### Selecting from crystals that contain gallium by band gap

We now ask which of 10 crystals that contain gallium has a band gap of 3.229 eV, within 0.080 eV, calculating the band gap for one candidate at a time with PBE+D3(BJ) in SIESTA 5.4.2.

Before starting, we list the mean nearest-neighbour distance of each candidate, which is known from earlier calculations.

```
candidate	mean nearest-neighbour distance (Å)
Ga2TeSe (R3m)	2.53
SrGaSiH (P3m1)	2.11
Al2GaInO6 (Cm)	1.88
AlGaIn2As4 (Pmm2)	2.53
LuAl2GaO6 (C2/m)	1.86
Ga2AsN (P-4m2)	2.16
ZnGa2Se4 (I-42m)	2.47
GaInSb2 (R3m)	2.72
AlGaIn2S6 (P-6m2)	2.45
GaAl3As4 (P-43m)	2.47
```

Since earlier results for crystals that contain gallium mostly pair a larger mean nearest-neighbour distance with a smaller band gap, we can use the mean nearest-neighbour distance to steer the search among these candidates.

1. We start with GaInSb2, whose band gap comes out as 0.000 eV.
2. As the last result is too low, we pick LuAl2GaO6, whose mean nearest-neighbour distance of 1.86 Å is smaller, and find 3.245 eV.

Since this is within the tolerance of the target, this crystal is the one we were looking for.